Calculations with MACE-MPA-0, run in MACE, are used to find the strain along [100] under uniaxial stress at which InPS4 (I-4) has a volume per atom of 25.619 Å³ to within 0.020 Å³. No settings other than 0, +1, +2 and +3 % are available for calculation.

A first run at 0 % yields 25.484 Å³.

The value so far is too low. Since stretching a crystal usually gives it more volume, the next setting is +2 %, which gives 25.780 Å³.

The straight line through the two most recent runs meets the target at about +0.9 %. At +1 %, the nearest setting, the result is 25.630 Å³.

The run at +1 % gives 25.630 Å³, which meets the target of 25.619 Å³.